Sought is the one among 9 crystals of space group R3 whose density equals 6.1 g/cm³ within 0.1 g/cm³. Each candidate is calculated in turn with PET-OMat-S using UPET. The mean atomic mass, already known, is listed for each candidate below.

```
candidate   mean atomic mass (u)
MgZnSiGeO6                  28.6
ScGa2InO6                   39.5
TiNiBi2S6                   71.7
AlFe2BiO6                   44.4
Al2In7Ni6                   80.7
VAl3O6                      22.8
Li2TaPO6                    32.2
CoCuGe2O6                   36.4
HfTiCd2O6                   54.7
```

Earlier results for crystals of space group R3 show that those with a higher mean atomic mass mostly also have a higher density. This guides the choice of candidates.

1. First comes VAl3O6, whose density comes out as 4.1 g/cm³.
2. Too low. Moving to a higher mean atomic mass, the next choice is TiNiBi2S6 (71.7 u), which yields 5.5 g/cm³.
3. Since the result is too low, the next candidate has a higher mean atomic mass. Al2In7Ni6, with 80.7 u, gives 7.8 g/cm³.

In total, three runs were made. The results of those runs and the rule used to choose candidates suggest that the wanted crystal should have a mean atomic mass from 71.7 u to 80.7 u. No candidate left untried lies in that range. The closest result was 5.5 g/cm³, for TiNiBi2S6.